Suppose we need a Fermi velocity of 7.690 ×10⁵ m/s, within 0.200 ×10⁵ m/s, and have 13 crystals with the Heusler structure to choose from. Using LDA in Quantum ESPRESSO 7.5, we calculate the Fermi velocity of one candidate after another. Before these calculations, the structures had been relaxed with a different method, PBEsol.

We already have the mean atomic mass for all of them, as listed below.

```
candidate,mean atomic mass (u)
MnPd2Sb,97.38
Au2PdSn,154.77
MnAlPt2,118.02
Al2CoIr,76.28
CuPt2Pb,165.23
Be2CoNi,33.91
MgNi2Ge,53.58
MnPd2Ge,85.10
FeNi2Sb,73.75
MnPt2Sb,141.71
HfBe2Co,63.86
Au2PtSn,176.93
MnAlAu2,118.97
```

Earlier results for crystals with the Heusler structure show that those with a higher mean atomic mass mostly have a higher Fermi velocity. We use this to guide the choice.

We start with Au2PdSn. Its Fermi velocity comes out as 6.914 ×10⁵ m/s. That is too low, so the next crystal should have a higher mean atomic mass: Au2PtSn, with 176.93 u. It gives 7.599 ×10⁵ m/s. That matches 7.690 ×10⁵ m/s closely enough, and we have found our crystal.